Screening crystals with the rock-salt structure for volume per atom

This section identifies which of 9 crystals with the rock-salt structure has a volume per atom of 27.78 Å³, within 0.30 Å³. The volume per atom is calculated for one candidate at a time with SevenNet-l3i5 in SevenNet. Already known for all candidates is the mean atomic mass, shown in the table below.

```
candidate  mean atomic mass (u)
CaO                        28.0
LaSe                      108.9
CeP                        85.5
LaS                        85.5
YS                         60.5
YSe                        83.9
SnSe                       98.8
PbS                       119.6
ScSe                       62.0
```

The choice of candidates rests on a trend seen in earlier results for crystals with the rock-salt structure, where a higher mean atomic mass mostly comes with a larger volume per atom.

The initial calculation, for LaS, yields 25.40 Å³. As the result falls short of the target, the next candidate has a higher mean atomic mass. This is LaSe, at 108.9 u, which gives 28.44 Å³. A straight line through the last two results places the target at a mean atomic mass of about 103.8 u. Of the remaining candidates, SnSe comes closest (98.8 u) and gives 27.83 Å³. The result matches the target of 27.78 Å³ within the tolerance, so this is the crystal that was looked for.